This section concerns the biaxial strain in the (001) plane needed for the band gap of SnSiO4 (Cmmm) to reach 4.30 eV, within a tolerance of 0.01 eV. I ran HSE06 calculations in VASP at successive settings. I took the crystal structures from earlier relaxations performed with PBEsol. Calculations can be carried out only at the following settings: -1.5, -1, -0.5 and 0 %.

I started the search at 0 %, which gave 4.02 eV. My first run, at an end of the range of settings, fell short of the target. With every remaining setting on one side of it, I continued with -0.5 % and obtained 4.11 eV. The last two runs, joined by a straight line, point to about -1.56 %. At -1.5 %, the closest available setting, I obtained 4.29 eV. This lies within the tolerance around the target of 4.30 eV, so I ended the search after three runs.